Finding a crystal with a set volume per atom among crystals with the wurtzite structure

This section searches 11 crystals with the wurtzite structure for a volume per atom of 10.4 Å³, within 0.7 Å³. Each candidate is calculated in turn with SCAN in GPAW.

The candidates and their known mean atomic mass are listed below.

```
candidate  mean atomic mass (u)
GaAs                         72
BP                           21
InAs                         95
GaP                          50
AlN                          20
SnC                          65
HgTe                        164
InN                          64
BeO                          13
GaN                          42
InP                          73
```

For crystals with the wurtzite structure, earlier results link mean atomic mass and volume per atom. A higher value of one mostly comes with a higher value of the other. The choice of candidates follows this. The first run is for InP. It gives 25.5 Å³. The result is too high. So the search turns to a lower mean atomic mass. The choice is BeO, at 13 u. Its result is 6.9 Å³. The straight line through the last two results points to a mean atomic mass of about 24 u. The next candidate is BP, at 21 u. Its value is 11.6 Å³. This result is too high. A crystal with a lower mean atomic mass is therefore next. This is AlN, with a mean atomic mass of 20 u. It gives 10.4 Å³. This value is close enough to the target. No further crystal is checked.